An electron affinity of 4.553 eV, within 0.010 eV, was sought for SiO2 (P3_121) by varying the thickness of a film with (0001) faces. All runs were performed with PBE in VASP. The crystal structures had previously been relaxed with PBEsol. Runs are restricted to the settings 5.5, 9.1, 12.7 and 16.4 Å.

The search was begun at 9.1 Å, where 4.621 eV was obtained.
As the value was too high and the direction of change was not yet known, a second run was made at 5.5 Å. It gave 4.708 eV.
The direction proved wrong, and a run on the opposite side at 16.4 Å gave 4.511 eV.
The results at 9.1 Å and 16.4 Å bracket the target. At 12.7 Å, between them, 4.549 eV was obtained.
As this falls within the tolerance, no further settings were examined.

A complete list of the runs, arranged in order of execution, is given in the following table.

| thickness (Å) | electron affinity (eV) |
|---|---|
| 9.1 | 4.621 |
| 5.5 | 4.708 |
| 16.4 | 4.511 |
| 12.7 | 4.549 |